At which share of Zn replaced by Mg the lattice parameter a of Zn4TeS3 (Amm2) comes to 4.050 Å, within 0.008 Å, is settled here by calculations with PBE in VASP. Only the settings 0, 25, 50, 75 and 100 % were available for the runs.

First, 0 % is tried, giving 3.990 Å. Because the opening run already used the outermost setting and came out too low, the search could move in one direction only. The next run used 25 %, with the result 4.030 Å. The last step went the right way but not far enough, so the next run is at 50 %, further on. It gives 4.051 Å. Here the tolerance is met, and the search stops after three runs in total.